The aim is to identify the share of In replaced by Al for which GaInP2 (Cm) exhibits a band gap of 1.239 eV within 0.005 eV. The calculations employ HSE06 as implemented in the unnamed plane-wave code. The geometries used here were obtained from an earlier relaxation with r2SCAN. The available runs are restricted to settings of 0, 33.3, 66.7 and 100 %.

The search starts at 33.3 % and returns 1.227 eV. The first value is below the target, and a single point cannot show the trend. A run at 0 % therefore follows, giving 1.196 eV.

Reversing direction after the unfavourable step, we perform a run at 100 %, which gives 1.366 eV. The results at 33.3 % and 100 % bracket the target. A run at the intermediate setting 66.7 % gives 1.250 eV. Results for the neighbouring settings 33.3 % and 66.7 % lie on either side of the target of 1.239 eV, and neither is within the tolerance. The best available setting is thus 66.7 %, which gives 1.250 eV. Interpolating linearly between the two results yields an estimate of about 51 %.